Starting from 9 crystals that contain sodium, candidates were calculated one by one with MACE-MPA-0 in MACE 0.3.16 to find one with a formation energy of -2.809 eV/atom, within 0.060 eV/atom. Earlier calculations had already given the volume per atom for every candidate, as shown in the following table.

| candidate | structure | volume per atom (Å³) |
|---|---|---|
| Na3IO | Pm-3m | 21.5 |
| NaMgPO3 | Cmcm | 12.8 |
| Na2Li2SO | R-3m | 16.9 |
| Na6SiSe | P-6m2 | 26.6 |
| Na3BrCl2 | P-6m2 | 25.1 |
| NaLiTa2O6 | Amm2 | 12.7 |
| NaZr2BiO6 | R3 | 14.2 |
| Na4MgZnSi2O8 | P1 | 13.2 |
| Cs2NaLaCl6 | P4/mmm | 35.3 |

The choice of the next candidate was guided by earlier results for crystals that contain sodium: in these, a larger volume per atom was mostly found together with a higher formation energy.

The search began with NaZr2BiO6, whose formation energy came out as -2.717 eV/atom.

Since the value was too high, Na4MgZnSi2O8 was calculated next, as its volume per atom of 13.2 Å³ was smaller. The result was -2.438 eV/atom.

The result for Na4MgZnSi2O8 moved away from the target, against the rule of thumb, so the volume per atom was not all that mattered. The search continued. Being too high, this pointed to a crystal with a smaller volume per atom. The choice was NaLiTa2O6, with 12.7 Å³, and it gave -2.789 eV/atom.

The search ended here, since this crystal was the one being looked for.